## Selecting a crystal by maximum zone-centre phonon frequency without LO shift from crystals that contain antimony

The question here is which of 10 crystals that contain antimony has a maximum zone-centre phonon frequency without LO shift of 756 cm⁻¹, within 10 cm⁻¹. I calculated the maximum zone-centre phonon frequency without LO shift for one candidate at a time with PET-OMAD-S+D3(BJ) in UPET.

For each candidate, the volume per atom was already available from earlier calculations. These values are as follows.

| candidate | structure | volume per atom (Å³) |
|---|---|---|
| Ga4InSb3As2 | I-4m2 | 26.29 |
| AlGa3SbAs3 | Amm2 | 23.38 |
| Al7Sb2As5 | R3m | 23.83 |
| Al5SbAs2P2 | I-4m2 | 22.34 |
| Sb2Te2Se | R-3m | 28.01 |
| GaInSbP | P3m1 | 25.98 |
| BiSb3Te2Se4 | R3m | 26.84 |
| SbO2 | C2/c | 12.40 |
| In4SbAs2P | P-42m | 28.08 |
| GaInSb2 | P-4m2 | 30.35 |

For crystals that contain antimony, earlier results indicate that the maximum zone-centre phonon frequency without LO shift is mostly lower where the volume per atom is larger. I chose the candidates accordingly.

A first calculation for BiSb3Te2Se4 gave 200 cm⁻¹. With the result too low, a smaller volume per atom was called for, and SbO2 (12.40 Å³) came next, giving 754 cm⁻¹. With this result inside the tolerance, this crystal is the one sought, found after two runs.